A target electron affinity among films with (11-20) faces

Which of 9 films with (11-20) faces has an electron affinity of 3.72 eV, within 0.04 eV? The electron affinity is calculated with HSE06@PBE in GPAW 26.7.0 for one candidate at a time. All calculations start from structures relaxed beforehand with PBE. The following table reports the band gap of each candidate from earlier calculations.

| candidate | crystal structure | film | band gap (eV) |
|---|---|---|---|
| MgZnO2(11-20) | R3m | 9.8 Å | 3.5 |
| GaAl3N4(11-20) | P3m1 | 7.9 Å | 3.6 |
| MgSiN2(11-20) | P3m1 | 6.2 Å | 3.1 |
| Ga2SbP(11-20) | – | 8 Å, Sb at the surface | 1.8 |
| Mg2PBr(11-20) | R3m | 8.5 Å | 1.9 |
| LaYO3(11-20) | P3m1 | 3.8 Å | 4.3 |
| CdZnS2(11-20) | R3m | 6.0 Å | 3.0 |
| Al2InSb3(11-20) | P3m1 | 9.0 Å | 1.4 |
| GaAlP2(11-20) | R3m | 9.7 Å | 1.7 |

For films with (11-20) faces, earlier results indicate that the band gap and the electron affinity mostly move in opposite directions: a larger band gap tends to accompany a smaller value of electron affinity. The choice of candidates follows this. The calculation for LaYO3(11-20), taken first, yields 1.28 eV. This result is too low, so the next candidate has a smaller band gap: Al2InSb3(11-20), with 1.4 eV. It gives 3.72 eV. This is the crystal that was looked for, and the search ends.